The aim is to find the biaxial strain in the (001) plane at which the minimum direct gap of AlGa2As2P (I-4m2) reaches 1.783 eV, to within 0.030 eV. The minimum direct gap is calculated with G0W0@PBEsol in VASP 6.6.1. Before these calculations, the crystal structures were relaxed with PBE. Calculations are available only at the following settings: 0, +1, +2 and +3 %.

Starting at 0 %, the result is 1.869 eV. The first run was made at a setting at one end of the range, and its value was too high, so only settings on one side remain. The next run therefore uses +2 %, which gives 1.534 eV. The results at 0 % and +2 % lie on either side of the target. A run at +1 %, between them, gives 1.701 eV. The target of 1.783 eV is bracketed by the neighbouring settings 0 % and +1 %, but neither result lies within the tolerance. The closest is +1 %, which gives 1.701 eV. A linear interpolation between the two results suggests that the target would be reached at around +0.5 %. No setting is therefore selected.